Films that contain cadmium: a search by ionisation energy

The question is which of 12 films that contain cadmium has an ionisation energy of 8.239 eV, to within 0.040 eV. To answer it, we calculate the ionisation energy candidate by candidate, using WC in GPAW 26.7.0. The crystal structures themselves come from an earlier relaxation with r2SCAN, a separate method.

Here is the band gap for each candidate, as found in earlier calculations:

| candidate | crystal structure | film | band gap (eV) |
|---|---|---|---|
| CdSiTeC(11-20) | R3m | 7.8 Å | 0.710 |
| Cd2PCl(11-20) | R3m | 6.5 Å | 1.381 |
| Cd2TeSe(100) | P4/nmm | 8.3 Å | 0.981 |
| ZnCdSe2(11-20) | R3m | 4.1 Å | 2.318 |
| CdSe(10-10) | wurtzite | 7.6 Å | 1.301 |
| CdPb2S3(100) | Immm | 8.0 Å | 1.301 |
| Cd3TeSeS(100) | Imm2 | 4.4 Å | 1.631 |
| CdF2(111) | fluorite | 6.2 Å | 3.221 |
| ZnCdTeSe(11-20) | R3m | 6.4 Å | 1.512 |
| Mg3Zn2CdTe6(10-10) | P31m | 20.1 Å | 1.654 |
| CdPbAsP(010) | Cc | 8.6 Å | 0.499 |
| ZnCd2SeS2(100) | I-4m2 | 8.1 Å | 1.471 |

Earlier results for films that contain cadmium show that those with a larger band gap mostly have a higher ionisation energy. We use this to guide our choice. First we calculate CdSiTeC(11-20) and get an ionisation energy of 5.101 eV. The value is below the target. We move to a larger band gap and pick CdF2(111), with 3.221 eV, which gives 8.222 eV. This crystal matches the target of 8.239 eV, so we are done after two runs.